Finding the strain along [111] under uniaxial stress that gives ZnGa2O4 (spinel) its wanted minimum direct gap

For ZnGa2O4 (spinel), we search for the strain along [111] under uniaxial stress that brings the minimum direct gap to 2.58 eV, within 0.01 eV. Each run uses PBEsol in VASP 6.6.1. The available runs use 0, +1.2, +2.4 and +3.6 %, and nothing lies in between.

The search begins at +2.4 %, which gives 2.49 eV. The result lies below the target, and one run leaves the direction open. We therefore calculate at +3.6 % and find 2.39 eV.

From a straight line through the last two points, the target lies at about +1.3 %. The nearest setting, +1.2 %, gives 2.58 eV. The search ends here, since the result matches 2.58 eV within the tolerance.